Which of 14 crystals with the rock-salt structure has a transverse speed of sound of 2.61 km/s, within 0.10 km/s? The transverse speed of sound is calculated with PBEsol in VASP, one candidate at a time.

The mean nearest-neighbour distance of each candidate is known from earlier calculations and is listed below.

| candidate | mean nearest-neighbour distance (Å) |
|---|---|
| InAs | 2.8268 |
| NiO | 2.0562 |
| TaB | 2.2817 |
| TaN | 2.1899 |
| LiI | 2.9512 |
| PbS | 2.9514 |
| MgTe | 2.9534 |
| MnN | 2.0214 |
| SnN | 2.4185 |
| BeSe | 2.4374 |
| MgS | 2.5888 |
| LaBi | 3.2771 |
| SmS | 2.8441 |
| SnP | 2.7582 |

For crystals with the rock-salt structure, earlier results indicate that the transverse speed of sound is mostly lower where the mean nearest-neighbour distance is larger. This serves as a guide.

1. For the first candidate, NiO, the calculated transverse speed of sound is 2.72 km/s.
2. A value above the target calls for a larger mean nearest-neighbour distance. The choice is TaN, whose mean nearest-neighbour distance is 2.1899 Å, and its result is 2.89 km/s.
3. The value for TaN went against the rule of thumb, away from the target. This shows that the mean nearest-neighbour distance does not account for everything. The search carries on. Since the value is too high, the search moves to a larger mean nearest-neighbour distance. TaB, with 2.2817 Å, gives 3.59 km/s.
4. TaB does not follow the expected trend, since its result lies further from the target. The mean nearest-neighbour distance is not the only influence. The search is continued. To bring the value down, a candidate with a larger mean nearest-neighbour distance is taken: SnP, at 2.7582 Å. The result is 2.79 km/s.
5. The last two results, taken on a straight line, point to a mean nearest-neighbour distance near 2.8654 Å. The next candidate is therefore SmS, at 2.8441 Å, which gives 2.68 km/s.

The search is complete. This crystal is the one that was looked for.